Which of 12 crystals that contain lead has a minimum direct gap of 5.33 eV, within 0.10 eV? We calculate the minimum direct gap one candidate at a time with PBE0@PBE in GPAW. The relaxed structures come from LDA.

We already have the mean atomic mass for each crystal, listed below.

| candidate | mean atomic mass (u) |
|---|---|
| SrHf2PbO6 (Amm2) | 74.8 |
| HgPbS2 (R3m) | 118.0 |
| LaNbPb2O6 (Pmm2) | 74.2 |
| SnPbBi2O6 (R3) | 84.0 |
| BaHf2PbO6 (P4/mmm) | 79.8 |
| Pb3AsPO8 (R3m) | 65.8 |
| NbPb2BiO6 (Pmm2) | 81.2 |
| K2WPbF12 (Cmmm) | 43.6 |
| CsPbBr2F (P4/mmm) | 103.8 |
| BaZr2PbO6 (P4/mmm) | 62.3 |
| CsPbBr3 (I4/mcm) | 116.0 |
| MgPbS2 (R3m) | 73.9 |

For crystals that contain lead, those with a higher mean atomic mass mostly have a smaller minimum direct gap. We use this to choose the next candidate.

We start with NbPb2BiO6, which gives 3.19 eV. The value is below the target. We move to a lower mean atomic mass and try K2WPbF12 (43.6 u), which gives 5.44 eV. The value is above the target. We move to a higher mean atomic mass and try BaZr2PbO6 (62.3 u), which gives 5.64 eV. The result for BaZr2PbO6 moved away from the target, against the rule of thumb. So the mean atomic mass is not all that counts. We continue. Since the result is too high, the next candidate has a higher mean atomic mass: Pb3AsPO8, at 65.8 u, giving 5.28 eV. This crystal is the one we were looking for.